Here 12 crystals of four elements are screened for an effective electron mass of 0.17 mₑ, with a tolerance of 0.04 mₑ, by calculating one candidate after the other with mBJ in VASP 6.6.1. The geometries used here come from an earlier relaxation with PBEsol.

The table below lists the minimum direct gap for each candidate, taken from earlier calculations.

```
candidate           minimum direct gap (eV)
Hf4Zn3SnO12 (Im-3)                     4.77
Zn5TeSe3S (Imm2)                       2.42
B3SbAsP (P3m1)                         2.00
Mg3Zn3W2N8 (Pm)                        3.91
Sr3HfTi2O9 (P-3m1)                     3.55
CsCdAs3O6 (R3)                         4.23
Ga2In2SbAs3 (Pm)                       0.33
CaZrAl2O6 (P4/mmm)                     3.31
YSc2Ga2N5 (R-3m)                       2.47
TiPbTeO2 (P4mm)                        0.89
Cs2SnPbI6 (P4/m)                       1.22
GaIn2AsP2 (Imm2)                       1.55
```

In earlier results for crystals of four elements, those with a larger minimum direct gap have mostly had a larger effective electron mass as well, and this guides the choice here.

First up is Hf4Zn3SnO12, with a result of 1.09 mₑ.

That is too high, so the next candidate should have a minimum direct gap that is smaller: YSc2Ga2N5, with 2.47 eV. It gives 0.52 mₑ.

Following a linear estimate based on the last two results, a minimum direct gap near 1.06 eV should hit the target. Among the candidates left, Cs2SnPbI6 (1.22 eV) is nearest and gives 0.18 mₑ.

The result for Cs2SnPbI6 is 0.18 mₑ, close enough to 0.17 mₑ, so the search stops there after three runs.